# Screening crystals of space group C2/m for a target volume per atom

Which of 10 crystals of space group C2/m has a volume per atom of 12.7 Å³, within 0.4 Å³? We calculate the volume per atom for one candidate at a time with PBE+U in VASP 6.6.1. Candidates and their known mean atomic mass:

| candidate | mean atomic mass (u) |
|---|---|
| Ti2NiAgF11 | 31 |
| LuMn6FeO12 | 38 |
| K2Co2Bi2O7 | 56 |
| MnZn2Fe3O8 | 34 |
| EuHoFeGe2 | 104 |
| La4CoO7 | 61 |
| Rb2Co2Bi2O7 | 63 |
| Eu2Y4Ga17Ag5 | 85 |
| K2Ti4Mn2O13 | 28 |
| Cs2V2Ga2O7 | 48 |

Earlier results for crystals of space group C2/m show that those with a higher mean atomic mass mostly have a larger volume per atom. This guides the choice.

The search begins with Ti2NiAgF11, which gives 13.5 Å³. Too high. We pick a candidate with a lower mean atomic mass, K2Ti4Mn2O13 (28 u). The result is 12.9 Å³. This is the crystal the search looked for.